### Selecting among crystals of space group Amm2 by shear modulus

Task: find which of 12 crystals of space group Amm2 has a shear modulus of 184 GPa, within 6 GPa. Shear modulus is calculated one candidate at a time with PBE in VASP 6.6.1.

Earlier calculations provide the following volumes per atom for the candidates.

| candidate | volume per atom (Å³) |
|---|---|
| ZrTiPb2O6 | 14.20 |
| Ba2TiSnO6 | 14.18 |
| Al4As3P | 22.84 |
| Al12SbAsP10 | 21.73 |
| Ta2WCN2 | 11.51 |
| Ta2NbCN2 | 11.82 |
| KNbO3 | 13.43 |
| Al2Ga2SbAs2P | 24.47 |
| In4SbAsP2 | 29.62 |
| AlB3SbP3 | 15.25 |
| Li8SiGeO8 | 9.54 |
| Cu4SeS | 17.76 |

Earlier results for crystals of space group Amm2 show that those with a larger volume per atom mostly have a lower shear modulus. This guides the choice of the next candidate.

1. The first candidate is ZrTiPb2O6, with a shear modulus of 26 GPa.
2. The result is below target. Next is Ta2WCN2, with a smaller volume per atom of 11.51 Å³, giving 182 GPa.

With this result inside the tolerance, this crystal is the answer. The search ends.